**FeNi (P4/mmm): locating the biaxial strain in the (110) plane that yields a chosen volume per atom**

Using PET-OMat-S in UPET 0.3.1, runs on FeNi (P4/mmm) are made at several values of biaxial strain in the (110) plane until the volume per atom comes to 11.40 Å³, within 0.01 Å³. No settings other than 0, +1, +2 and +3 % could be computed in this series.

The initial run at 0 % returned 11.19 Å³. Since the value so far is too low and stretching a crystal usually gives it more volume, the search continued with +2 %. This run gave 11.33 Å³. According to a linear estimate based on the last two runs, the target lies at about +3.0 %. The nearest possible setting is +3 %, and it gave 11.40 Å³. This result falls within the accepted tolerance around the target of 11.40 Å³. No further setting was tested.